Goal: among 14 crystals that contain selenium, find one whose density is 4.61 g/cm³, allowing 0.20 g/cm³ either way. We run mBEEF in VASP for one candidate at a time. We already have the mean atomic mass for each candidate, so we list it here:

| candidate | structure | mean atomic mass (u) |
|---|---|---|
| Ga2TeSe2 | I4_1md | 85.00 |
| HgSe | zinc blende | 139.78 |
| InAuSe2 | R-3m | 117.43 |
| CdSe | wurtzite | 95.69 |
| HgSe | wurtzite | 139.78 |
| SnSeS | P4/mbm | 76.58 |
| Ca2SeS | P-4m2 | 47.80 |
| BaNa2SiSe4 | I-42m | 65.91 |
| MgZnSe2 | P-4m2 | 61.91 |
| ZnSe | zinc blende | 72.18 |
| LiGaSeS | I2_12_12_1 | 46.92 |
| CdCu2SiSe2S2 | Fmm2 | 61.21 |
| AlSe | Pnnm | 52.98 |
| Sn4TeSe3 | Cmmm | 104.92 |

In earlier results for crystals that contain selenium, the crystals with a higher density were mostly the ones with a higher mean atomic mass, so we use the mean atomic mass to guide the search. We start with Sn4TeSe3, which gives 6.13 g/cm³. Too high, so the next candidate should have a lower mean atomic mass. We take Ga2TeSe2 (85.00 u) and get 4.69 g/cm³. This crystal meets the target of 4.61 g/cm³ within the tolerance, and the search ends.